Using PET-OMAD-S in UPET, we search for the pressure that gives PtPb4 (P4/nbm) a change in volume per atom of -4.4 %, within 0.5 %. Only the settings 1.5, 3, 4.5 and 6 GPa were available for the calculations.

Starting with 1.5 GPa, we get -3.0 %. With the first run at an extreme setting and its value too high, every remaining setting lies on one side of it. Of these, we take 4.5 GPa next, and it gives -7.4 %. The straight line through the last two points meets the target at roughly 2.5 GPa. At 3 GPa, the closest available setting, the result is -5.4 %. The search ends without a match. The target of -4.4 % falls between the results for the neighbouring settings 1.5 GPa and 3 GPa, but both miss it by more than the tolerance. Of the two, 3 GPa comes closest with -5.4 %, and a straight line between them meets the target at about 2.4 GPa.